Search over pressure for a set lattice parameter a in Nb2SiC (R-3m)

For Nb2SiC (R-3m), the question is which pressure gives a lattice parameter a of 3.153 Å, to within 0.003 Å. It is answered with r2SCAN calculations in VASP. The available settings are limited to 0, 5, 10 and 15 GPa.

A first run at 0 GPa yields 3.207 Å. The value so far is too high. Since pressure usually shortens the lattice parameters, the next setting is 5 GPa, which gives 3.188 Å. From the last two runs, a linear estimate places the target at roughly 14.2 GPa. The run at 15 GPa, the nearest setting, yields 3.153 Å. That meets the target of 3.153 Å within the tolerance, and the search stops after three runs.